### Hunting for a particular density among crystals of space group P-4m2

Here the search runs over 12 crystals of space group P-4m2: the aim is a density of 5.4 g/cm³, within 0.2 g/cm³, and each candidate is calculated on its own with PBE in GPAW. The table below gives the mean atomic mass, already known, for each of the candidates.

```
candidate  mean atomic mass (u)
MgCu2S2                   43.10
ZnGeO2                    42.50
MgCuS2                    37.99
BiSbO4                    65.79
Zr2Al3Sn3                 77.44
Hf3TiO8                   59.28
MgScInC2                  41.62
TiTaO4                    48.80
Ba3Sr2Bi3                151.77
Hg2SeS                   128.05
Zr2HfSiS8                 53.79
ScZnInC2                  49.84
```

Previous results for crystals of space group P-4m2 suggest a useful rule: where the mean atomic mass is higher, the density is mostly higher too. The search makes use of this.

Beginning with Hg2SeS, we obtain a density of 7.4 g/cm³. Too high, so we turn to a lower mean atomic mass, choosing BiSbO4 (65.79 u), which gives 8.2 g/cm³. BiSbO4 goes the wrong way, which shows that the mean atomic mass alone does not decide the outcome. The search continues. To bring the value down, the next choice has a lower mean atomic mass: MgCuS2, at 37.99 u, giving 3.1 g/cm³. A straight line through the last two results puts the target at a mean atomic mass of about 50.53 u. The nearest of the remaining candidates is ScZnInC2, at 49.84 u, and it gives 5.3 g/cm³. This is the crystal being sought, so the search ends here.